A crystal with a Debye temperature of 419.88 K (tolerance 5.00 K) is sought among 9 crystals of space group P3m1. Each candidate is calculated in turn, using PET-MAD-S 1.6 in UPET.

The table below lists the volume per atom for each candidate, as obtained in earlier calculations.

```
candidate   volume per atom (Å³)
Cd2HgTe2S                   31.9
CuPtIrRu                    13.9
CuAgRhIr                    14.3
ZrTa5CN5                    10.9
InB5Sb4As2                  18.7
HfTa2SiC4                   13.6
InBSbAs                     23.0
AgIrRuMo                    15.0
Mg4TeS3                     25.1
```

Previous results show that, for crystals of space group P3m1, the volumes per atom and Debye temperatures mostly move in opposite directions: a larger volume per atom goes with a lower Debye temperature. The choice was made accordingly. First run, InBSbAs: Debye temperature 302.40 K. To raise the value, AgIrRuMo is calculated (volume per atom 15.0 Å³, smaller): 319.97 K. Too low. Next is ZrTa5CN5, whose volume per atom is smaller (10.9 Å³). Result: 536.63 K. Linear estimate: volume per atom about 13.1 Å³. The closest remaining candidate is HfTa2SiC4, at 13.6 Å³. Result: 423.25 K. The crystal sought is therefore this one. No further candidates were examined.